This search seeks the biaxial strain in its plane for which NiO (single layer) has a minimum optical phonon frequency of 256.15 cm⁻¹, with a tolerance of 3.00 cm⁻¹. Each run is a PBE calculation performed in CP2K. Within this study, a crystal can be evaluated at -2, -1, 0, +1 and +2 % only.

At 0 %, the initial calculation yields 291.96 cm⁻¹.

This is above the target, and a single run does not show in which direction to move. A second run is therefore made at +1 %, giving 308.08 cm⁻¹.

A straight line through the last two results reaches the target at about -2.2 %. The nearest available setting, -2 %, gives 256.54 cm⁻¹.

With this result inside the tolerance, the search is complete after three runs.